### Matching a wanted minimum direct gap within a set of crystals that contain selenium

Which of 10 crystals that contain selenium has a minimum direct gap of 3.56 eV, within 0.07 eV? The minimum direct gap is calculated for one candidate at a time with PBE0@PBE in GPAW. Prior to these calculations, all structures were relaxed using PBEsol.

The mean atomic mass of each candidate is already known and is listed below.

| candidate | structure | mean atomic mass (u) |
|---|---|---|
| Cd2HgSeS2 | I-4m2 | 94.8 |
| MgZnSe2 | P6_3mc | 61.9 |
| Cd2SeS | P3m1 | 84.0 |
| Cd3Se3O10 | P2_1 | 45.9 |
| Zn2TeSe | R3m | 84.3 |
| ZnBeTeSe | R3m | 70.2 |
| K2SeBr6 | Fm-3m | 70.7 |
| Sn4Se3S5 | Cm | 72.7 |
| Zn3TeSeS | P3m1 | 72.5 |
| ZnCd2Se3 | I-4m2 | 87.9 |

Earlier results for crystals that contain selenium show that those with a higher mean atomic mass mostly have a smaller minimum direct gap. This relation guides the choice of the next candidate.

1. The first result, for Cd3Se3O10, is 5.72 eV.
2. Being too high, the last result points to a higher mean atomic mass. Sn4Se3S5, with 72.7 u, is calculated next and gives 1.89 eV.
3. On a linear estimate from the last two results, a mean atomic mass of roughly 61.0 u is required. The nearest remaining candidate is MgZnSe2, at 61.9 u, which yields 3.39 eV.

The search ends without a match. Based on the results so far and the rule guiding the search, the wanted crystal should have a mean atomic mass between 45.9 u and 61.9 u, yet none of the untried candidates falls in that range. The closest result was that of MgZnSe2, at 3.39 eV.